# MgZn4O5 (Cm): finding the share of Zn replaced by Cd that gives the wanted shear modulus

At what share of Zn replaced by Cd does the shear modulus of MgZn4O5 (Cm) come to 38.9 GPa within 0.8 GPa? I determined this with SevenNet-0 calculations in SevenNet. The available runs cover 0, 25, 50, 75 and 100 % and nothing in between.

The run at 75 % comes out at 26.3 GPa. The value is too low. With a single run I cannot tell the direction, so I make a second run at 50 %, which gives 30.6 GPa. A linear estimate gives about 2 %. The nearest available setting is 0 %, and there the value is 38.9 GPa. That is close enough, so no further runs were needed.

Below is the full set of runs mentioned above, from first to last.

```
share replaced (%)  shear modulus (GPa)
75                                 26.3
50                                 30.6
0                                  38.9
```